The task is to find, among 13 crystals that contain copper, one with a bulk modulus within 1 GPa of 141 GPa. Each candidate requires a separate EAM calculation in LAMMPS 22 Jul 2025.

For each candidate, the volume per atom is available from earlier calculations. The values are these:

```json
[
  {"candidate": "CoNiCu2", "structure": "P2/m", "volume per atom (Å³)": 11.514},
  {"candidate": "CoCu", "structure": "Amm2", "volume per atom (Å³)": 11.469},
  {"candidate": "CoCu6Ag", "structure": "P4/mmm", "volume per atom (Å³)": 12.624},
  {"candidate": "CoNi3Cu8Ag4", "structure": "P3m1", "volume per atom (Å³)": 13.319},
  {"candidate": "Cu4AgPt", "structure": "Pm", "volume per atom (Å³)": 13.076},
  {"candidate": "TiCu4Pt", "structure": "F-43m", "volume per atom (Å³)": 12.752},
  {"candidate": "Co2Cu4PdPt", "structure": "P4mm", "volume per atom (Å³)": 12.371},
  {"candidate": "Fe2CoCu", "structure": "P2/m", "volume per atom (Å³)": 11.582},
  {"candidate": "CoCu", "structure": "P4/nmm", "volume per atom (Å³)": 11.515},
  {"candidate": "Co2Cu2Ag", "structure": "R-3m", "volume per atom (Å³)": 12.923},
  {"candidate": "AlCuAg", "structure": "P3m1", "volume per atom (Å³)": 15.363},
  {"candidate": "Fe5Cu3", "structure": "R-3m", "volume per atom (Å³)": 11.890},
  {"candidate": "Ti7Al4Cu3", "structure": "P4mm", "volume per atom (Å³)": 16.216}
]
```

Rule from earlier results, limited to crystals that contain copper: a larger volume per atom mostly goes with a lower bulk modulus. This rule guides the choice. Calculation begins with Ti7Al4Cu3, which gives 83 GPa. Too low. Next: Fe2CoCu, with a smaller volume per atom (11.582 Å³). Result: 139 GPa. Since the value lies below the target, CoCu (Amm2) is chosen for its smaller volume per atom of 11.469 Å³. It yields 141 GPa. The tolerance is met, and this crystal is the one looked for. The search took three runs.